Which of the crystals that contain sodium has the wanted volume per atom

Among 10 crystals that contain sodium, which has a volume per atom of 41.83 Å³? We accept a deviation of 1.00 Å³. The volume per atom comes from PET-MAD-S 1.6 calculations in UPET, one candidate at a time.

As a guide, here is the known mean atomic mass of every candidate.

```
candidate,structure,mean atomic mass (u)
NaLiGa2S4,I-4,37.20
NaSbO3,R-3,38.55
Na3Li3As2,P3m1,29.95
Na3ClO,Pm-3m,24.08
Na4Au2SbAs,Amm2,85.32
Ba3NaN,P6_3/mmc,89.80
NaLaSi4,Pmmm,45.71
Na6I3N,Fm-3m,53.26
KNa2SbI6,P4/m,96.82
Na2YAuCl6,Fm-3m,54.46
```

Earlier results on crystals that contain sodium show mean atomic mass and volume per atom rising together in most cases. So a higher mean atomic mass points to a larger volume per atom.

Starting with KNa2SbI6, we obtain 45.24 Å³. We need to come down, so we choose Ba3NaN, whose mean atomic mass is lower, at 89.80 u. This gives 42.34 Å³. This crystal fits. No further candidate is needed.